To find the pressure at which LaCd (CsCl type) has an elastic constant C12 of 47 GPa (within 1 GPa), I ran a series of PBEsol calculations with VASP. We can run the calculation at 0, 1, 2 and 3 GPa and at no other setting.

The search begins at 2 GPa, which gives 55 GPa.

That is too high, and since a single run does not show which way to go, a second run was made at 1 GPa, giving 51 GPa.

Drawing a straight line through the two most recent points puts the target near 0.0 GPa, so the next run is at 0 GPa, the closest setting available, and it yields 46 GPa.

This is close enough to the target of 47 GPa, and the search ends after three runs.